## Finding a crystal with a chosen effective electron mass among crystals that contain mercury

Which of 13 crystals that contain mercury has an effective electron mass of 0.14 mₑ, to within 0.02 mₑ? We calculate the effective electron mass for one candidate at a time, using mBJ in VASP 6.6.1. The crystal structures used here had been relaxed beforehand with another method, r2SCAN. Earlier calculations give the minimum direct gap of each candidate, as listed in the table below.

```json
[
  {"candidate": "Cd2Hg2TeSeS2", "structure": "Amm2", "minimum direct gap (eV)": 0.601},
  {"candidate": "Cd4Hg2SeS5", "structure": "P3m1", "minimum direct gap (eV)": 1.035},
  {"candidate": "Ba2HgB2O6", "structure": "R-3m", "minimum direct gap (eV)": 3.353},
  {"candidate": "AlInHgTe2S2", "structure": "C2", "minimum direct gap (eV)": 1.578},
  {"candidate": "MgAg2HgAs2S6", "structure": "P1", "minimum direct gap (eV)": 2.224},
  {"candidate": "Mg2Hg2SeS3", "structure": "P3m1", "minimum direct gap (eV)": 1.524},
  {"candidate": "Zn3HgSeS3", "structure": "R3m", "minimum direct gap (eV)": 2.243},
  {"candidate": "MgHgO2", "structure": "R-3m", "minimum direct gap (eV)": 3.615},
  {"candidate": "Zn2CdHg2S5", "structure": "Imm2", "minimum direct gap (eV)": 1.856},
  {"candidate": "HgCdTe2", "structure": "P3m1", "minimum direct gap (eV)": 0.610},
  {"candidate": "Zn3CdHgSe5", "structure": "Imm2", "minimum direct gap (eV)": 1.722},
  {"candidate": "MgCdHgSe3", "structure": "P3m1", "minimum direct gap (eV)": 1.253},
  {"candidate": "CaHgSO", "structure": "P6_3mc", "minimum direct gap (eV)": 2.062}
]
```

Earlier results give a useful hint here. For crystals that contain mercury, a larger minimum direct gap mostly goes together with a larger effective electron mass, so we can use the minimum direct gap of each candidate to guide the choice.

The first candidate is AlInHgTe2S2, and its effective electron mass comes out as 0.23 mₑ. This is too high, so we turn to a crystal with a smaller minimum direct gap: Cd4Hg2SeS5, whose minimum direct gap is 1.035 eV. It gives 0.18 mₑ. The straight line through the two latest results meets the target at a minimum direct gap of about 0.601 eV. Among the remaining crystals Cd2Hg2TeSeS2, with 0.601 eV, is closest, and its result is 0.12 mₑ. This is the crystal we were looking for, and it took three runs to find it.